Target: a volume per atom of 10.69 Å³ for AlN (zinc blende), with a tolerance of 0.01 Å³. We vary the strain along [001] under uniaxial stress and calculate each case with RPBE in SIESTA. The available runs are at -2, -1, 0, +1 and +2 % only.

We start at 0 % and get 10.76 Å³. We are too high at the moment. We know that stretching a crystal usually gives it more volume. That points to −2 %, which gives 10.69 Å³. This is close enough to 10.69 Å³, within the tolerance. The search ends after two runs.